**Which of the crystals of four elements has the wanted mean nearest-neighbour distance**

Among 13 crystals of four elements, we look for a mean nearest-neighbour distance of 2.593 Å, within 0.030 Å. Calculations with PBEsol in VASP 6.6.1 handle one candidate at a time.

Before any calculation, the mean atomic mass of every candidate is at hand:

| candidate | mean atomic mass (u) |
|---|---|
| Lu3YNi4Sb4 (P-43m) | 111 |
| Li2Ag2TeSe (P4mm) | 73 |
| TiTa3Zn2Si2 (Fmm2) | 97 |
| Ti4Nb4Si5Ge3 (Pm) | 58 |
| AgHgAsS3 (Cc) | 80 |
| Ti2NiPdSi4 (Pm) | 47 |
| Zn2CdHg3S6 (P3m1) | 86 |
| YSc2Ga2N5 (I4mm) | 39 |
| NbRuCN (P3m1) | 55 |
| KAuH2S2 (Pm) | 50 |
| Al2In4P3N3 (P3m1) | 54 |
| Al3In2P4N (Cm) | 45 |
| YSc2Al2N5 (R-3m) | 30 |

The choice of candidates draws on a trend seen in crystals of four elements. There, a higher mean atomic mass mostly goes with a larger mean nearest-neighbour distance.

The first calculation is for Al3In2P4N. It yields 2.261 Å.

The result is too low. The next pick is Li2Ag2TeSe, with a higher mean atomic mass of 73 u. It returns 2.730 Å.

By a linear estimate, the target sits at a mean atomic mass of about 65 u. The best match left is Ti4Nb4Si5Ge3, whose mean atomic mass is 58 u. The calculation gives 2.572 Å.

This crystal matches 2.593 Å closely enough. The search is over.